Calculations with PBEsol in VASP 6.6.1 locate the strain along [100] under uniaxial stress that brings the transverse strain of ScNbNi2 (Pm) to -0.75 %, within 0.08 %. Values exist only at -2.4, -1.2, +1.2 and +2.4 %, with no intermediate settings.

A first calculation at +1.2 % yields -0.40 %. With the current value too high, the search moves to +2.4 %, because a crystal that is stretched in one direction usually shrinks across it. This setting gives -0.80 %. This is within the tolerance of the target, and the search ends.